### Density of AlIn3P4 (P-43m) as a function of biaxial strain in the (001) plane

We look for the biaxial strain in the (001) plane at which AlIn3P4 (P-43m) has a density of 4.32 g/cm³. A deviation of up to 0.01 g/cm³ is accepted. Each run is a WC calculation with GPAW. Runs can be done at -2.4, -1.2, 0, +1.2 and +2.4 % and nowhere else. Any answer has to come from one of these settings.

Starting point: 0 %. This gives 4.29 g/cm³.
The last result is too low. The relevant physics is that stretching a crystal usually lowers its density. -2.4 % lies on the side this suggests. Its result is 4.39 g/cm³.
From a linear estimate, the target lies at about -0.7 %. We pick -1.2 %, the nearest available setting, and get 4.34 g/cm³.
The search ends without a match. The target, 4.32 g/cm³, falls between the results for the neighbouring settings -1.2 % and 0 %. Both miss it by more than the tolerance. -1.2 % comes closest, at 4.34 g/cm³. Interpolating linearly gives about -0.7 %.